We ask at which biaxial strain in the (0001) plane the volume per atom of InAgAsCl (P3m1) reaches 28.358 Å³, within 0.060 Å³. We answer this with PET-MAD-S 1.6 calculations in UPET. Calculations are available only at -2, -1, 0, +1 and +2 %.

The initial setting is 0 %. It yields 28.030 Å³. The current result is too low. It is known that stretching a crystal usually gives it more volume. This points to +1 %, which yields 28.341 Å³. This is within the tolerance, so no further run is needed.